## Finding the pressure that gives Ni3PdGe4 (Pm) a chosen mean nearest-neighbour distance

This part searches for a value of the pressure that brings the mean nearest-neighbour distance of Ni3PdGe4 (Pm) to 2.3932 Å. Results within 0.0010 Å count as a match. The method is PET-OMat-S, and the program is UPET 0.3.1. Results can be computed for 0, 1.5, 3, 4.5 and 6 GPa, but not for any other setting.

The first run, at 0 GPa, gives 2.3996 Å. So far the result is too high. Since pressure usually brings the atoms closer together, the next setting should be 1.5 GPa. The run with 1.5 GPa gives 2.3927 Å.

This is within the tolerance. The search is complete. Interpolation between the runs suggests that 2.3932 Å is reached exactly at about 1.39 GPa.